# Which biaxial strain in the (001) plane brings Al2In3As5 (Cm) to the target strain normal to the plane?

The aim is to find the biaxial strain in the (001) plane at which Al2In3As5 (Cm) reaches a strain normal to the plane of 1.294 %, to within 0.100 %. We use PBEsol calculations, run in VASP 6.6.1. Calculations are only available at the following settings: -1.5, -0.75, +0.75 and +1.5 %.

Our first run is at -0.75 % and gives 0.677 %. With the value too low at this point, the physics helps: a crystal that is stretched in a plane usually gets thinner across it. Following that, the next setting is -1.5 %, which gave 1.363 %. That falls within the tolerance, which finishes the search after two runs.